For SrCaRu2O6 (Imm2), the strain along [100] under uniaxial stress that gives a uniaxial stress of 2.17 GPa, within 0.20 GPa, is sought with SevenNet-l3i5 calculations in SevenNet 0.13.0. Available settings for runs: -1.5, -0.75, +0.75 and +1.5 %, and none in between.

Starting at -1.5 % gives -2.23 GPa.
The current value is too low. As more stretching needs more tensile stress, the search steps to +0.75 % and obtains 1.11 GPa.
On a straight line through the last two points, the target lies at about +1.46 %. A run at the nearest setting, +1.5 %, gives 2.21 GPa.
That is close enough to 2.17 GPa, within tolerance, so no further run is made.